It is asked which of 11 crystals that contain strontium has a maximum zone-centre phonon frequency without LO shift of 608.6 cm⁻¹, within 20.0 cm⁻¹. The maximum zone-centre phonon frequency without LO shift is calculated with MACE-MPA-0 in MACE for one candidate at a time. For each candidate, the volume per atom has already been calculated. The values are given below.

\begin{tabular}{lr}
\hline
candidate & volume per atom (Å³) \\
\hline
Sr2OsS2O2 (Imm2) & 19.055 \\
SrCuSeO (Cmcm) & 20.614 \\
SrLuGaO4 (I4mm) & 12.597 \\
SrZrSnPbO6 (I-4) & 14.173 \\
SrMgNb2O6 (P4/mmm) & 13.228 \\
Sr2AuAs (Heusler) & 28.308 \\
Sr2CaSe3 (P-3m1) & 29.679 \\
Sr3Al2O6 (I4/mmm) & 13.242 \\
BaSrScSbO6 (R3) & 13.907 \\
BaSrHfNbO6 (Pmmm) & 14.289 \\
SrSc2ZrO6 (P2\_1/c) & 15.171 \\
\hline
\end{tabular}

Among crystals that contain strontium, earlier results indicate that the maximum zone-centre phonon frequency without LO shift is mostly lower where the volume per atom is larger. The candidates are selected with this in mind.

For the first candidate, SrMgNb2O6, the calculation gives 709.3 cm⁻¹. To lower the result, a crystal with a larger volume per atom is required, and SrSc2ZrO6, with 15.171 Å³, is selected. It gives 795.6 cm⁻¹. The calculation for SrSc2ZrO6 leads away from the target, contrary to the rule of thumb. Other factors besides the volume per atom must be involved, and the search is resumed. A crystal with a larger volume per atom is needed because the last value is too high. The choice falls on Sr2OsS2O2 (volume per atom 19.055 Å³), which gives 600.6 cm⁻¹. This crystal meets the target of 608.6 cm⁻¹ within the tolerance and is thus the one that was sought. The search required three runs.